### Screening films that contain lead for a target ionisation energy

Which of 10 films that contain lead has an ionisation energy of 4.454 eV, within 0.060 eV? Candidates are calculated one at a time with PBEsol in VASP 6.6.1. Earlier calculations give the band gap of each candidate:

| candidate | crystal structure | film | band gap (eV) |
|---|---|---|---|
| ZrTiPb2O6(010) | Amm2 | 12.0 Å | 2.4 |
| PbF2(001) | P2_12_12_1 | 4.0 Å | 5.0 |
| SrMg4PbC2O2(11-20) | – | 8 Å, Pb at the surface | 0.5 |
| PbS(001) | rock salt | 12.0 Å | 1.1 |
| MgPbS2(010) | Pmmn | 17.1 Å | 1.4 |
| PbSe(001) | rock salt | 9.1 Å | 0.7 |
| Pb5TeSe2S2(11-20) | R-3m | 8.6 Å | 1.1 |
| Pb5Te3Se2(010) | C2/m | 6.3 Å | 1.0 |
| Ge3Pb2Te5(11-20) | – | 10 Å, Pb at the surface | 0.2 |
| SnPb2Se3(11-20) | P-3m1 | 4.3 Å | 1.2 |

For films that contain lead, the ionisation energy is mostly higher where the band gap is larger, according to earlier results. The next candidate is chosen on this basis.

Starting with Pb5Te3Se2(010), the result is 4.386 eV. This is too low, so the next candidate has a larger band gap: PbS(001), with 1.1 eV. It gives 4.417 eV. The search stops here, since this crystal matches 4.454 eV.